# Tuning the lattice parameter c of CdTe (wurtzite) by pressure

At which pressure does the lattice parameter c of CdTe (wurtzite) equal 7.5932 Å, within 0.0060 Å? The question is answered by PET-OMat-S calculations in UPET. Results may be obtained at 0, 0.5, 1, 1.5 and 2 GPa, but not at intermediate or other settings.

A first calculation at 2 GPa gives a value of 7.5377 Å. At this stage the result was too low. It is known that pressure usually shortens the lattice parameters. Accordingly, the search moved to 1 GPa, where the calculated value was 7.5951 Å. The target of 7.5932 Å is reached at 1 GPa, with a value of 7.5951 Å. This completes the search after two runs.